**A crystal with a chosen minimum direct gap among films that contain silicon**

We looked for a crystal among 11 films that contain silicon whose minimum direct gap is 4.645 eV, within 0.100 eV, calculating one candidate at a time using PBE in Quantum ESPRESSO. Previous calculations already provide the mean nearest-neighbour distance for all candidates. They are collected in the table.

```
candidate       crystal structure                     film  mean nearest-neighbour distance (Å)
MgSiO3(100)                  C2/m                   18.8 Å                                1.716
Si5S8O2(110)                    –   10 Å, O at the surface                                1.981
Mg2SiSnN4(100)                I-4                    4.7 Å                                1.905
Si2GeN4(010)               P2_1/m                    6.0 Å                                1.698
SiO2(110)                  C222_1                    4.4 Å                                1.639
MgSiN2(100)                Pna2_1                   10.6 Å                                1.790
SiCO4(010)                     Cc                   11.7 Å                                1.393
SiGeO4(110)                C222_1                    5.1 Å                                1.668
Si4SeO7(110)                    –  12 Å, Se at the surface                                1.662
Si2GeC(11-20)                P3m1                    7.0 Å                                2.052
Si5Se2O8(001)                   –   9 Å, Se at the surface                                1.687
```

Earlier data on films that contain silicon point the way here. Those with a larger mean nearest-neighbour distance mostly show a smaller minimum direct gap.

The search begins with SiO2(110), which gives 5.439 eV.

The result lies above the target. We therefore moved to a larger mean nearest-neighbour distance and tried MgSiO3(100) (1.716 Å), which gives 4.585 eV.

That matches the target of 4.645 eV, and the search ends with this crystal.